Dependence of the density of states near the Fermi level of RuMo (WC type) on the biaxial strain in the (0001) plane

This section determines the biaxial strain in the (0001) plane that brings the density of states near the Fermi level of RuMo (WC type) to 0.932 states/eV per atom, to within 0.007 states/eV per atom, using PBE as implemented in CP2K. Calculations are available only at the settings -3.6, -2.4, -1.2 and 0 %.

The initial run is made at -1.2 % and gives 0.873 states/eV per atom. A second point is needed, as the value is too low but one run cannot show which way to go. At 0 %, the result is 0.934 states/eV per atom. The result falls within the tolerance, which ends the search after two runs. Interpolation between the runs suggests that 0.932 states/eV per atom is reached precisely at about -0.04 %.